Search among mercury-doped crystals by change in volume per atom

Using the unnamed code and PBEsol, the change in volume per atom of 12 mercury-doped crystals is calculated one candidate at a time until a value of 2.323 % within 0.100 % is found.

The distance to the site's neighbours of each candidate is known from earlier calculations and is listed below.

| candidate | crystal structure | defect | mean distance to neighbours (Å) |
|---|---|---|---|
| MgCu2GeTe4 | I-42m | Hg-doped, cell of 40 atoms | 2.8051 |
| Sr2InPd2 | C2/c | Hg-doped, cell of 30 atoms | 2.8131 |
| AlGa3O6 | R3 | Hg-doped, cell of 40 atoms | 2.2312 |
| AlInP2 | P3m1 | Hg-doped, cell of 36 atoms | 2.5319 |
| Ba3Zn2Au2P4 | P-3m1 | Hg-doped, cell of 44 atoms | 2.6440 |
| InAlSb2 | R3m | Hg-doped, cell of 28 atoms | 2.7517 |
| Ga4Ru3 | C2/m | Hg-doped, −0.5% biaxial strain in the (100) plane, cell of 35 atoms | 2.7923 |
| TiZnO3 | R-3 | Hg-doped, cell of 40 atoms | 2.3092 |
| SiB3 | Imma | Hg-doped, cell of 64 atoms | 2.2249 |
| Sc3Ga2InN6 | Cm | Hg-doped, cell of 48 atoms | 2.3699 |
| ZnCdSi2As4 | I-4 | Hg-doped, cell of 64 atoms | 2.6104 |
| MgZn2CdS4 | P3m1 | Hg-doped, cell of 32 atoms | 2.5040 |

A trend is known from earlier results for mercury-doped crystals: a larger distance to the site's neighbours mostly goes with a smaller change in volume per atom. It is applied here to guide the choice. Calculation of the first candidate, Hg-doped SiB3, yields 2.856 %. With the result too high, Hg-doped Sc3Ga2InN6 is calculated next, as its distance to the site's neighbours of 2.3699 Å is larger. The value obtained is 0.517 %. A linear estimate from the last two results places the target at a distance to the site's neighbours near 2.2579 Å. The closest remaining candidate is Hg-doped AlGa3O6, at 2.2312 Å, which yields 2.559 %. The last two results, joined by a straight line, point to a distance to the site's neighbours of about 2.2472 Å. The candidate Hg-doped TiZnO3, with 2.3092 Å, lies closest and gives 2.298 %. This crystal is therefore the one sought, and the search ends after four runs.